## Finding a wanted Young's modulus among crystals of space group Pmc2_1

Here the question is which of 11 crystals of space group Pmc2_1 has a Young's modulus of 121.4 GPa, within 10.0 GPa. To answer it, I calculate the Young's modulus with PET-OMat-S in UPET, one crystal at a time. The following table lists the volume per atom for every candidate, as known from earlier calculations.

| candidate | volume per atom (Å³) |
|---|---|
| HfTiB2 | 11.85 |
| GaIr2Ge | 15.50 |
| CuAgP2Se2 | 21.59 |
| Ta2NbN3 | 11.65 |
| Pd2SiGe | 15.87 |
| TaPt2Si3 | 15.55 |
| Ni2SiGe | 12.89 |
| TiCo2MoSi2 | 12.76 |
| VMoGe4 | 15.80 |
| TaSbO5 | 14.14 |
| FeCoNi | 11.06 |

Among crystals of space group Pmc2_1, a larger volume per atom mostly goes with a lower Young's modulus, as earlier results show. This tells me which candidate to try.

I begin the search with Ta2NbN3 and obtain a Young's modulus of 436.1 GPa. That is too high, so I turn to a crystal with a larger volume per atom: CuAgP2Se2, whose volume per atom is 21.59 Å³. It gives 51.1 GPa. That is too low, so I turn to a crystal with a smaller volume per atom: Pd2SiGe, whose volume per atom is 15.87 Å³. It gives 121.7 GPa. This candidate is the one I wanted, found after three runs.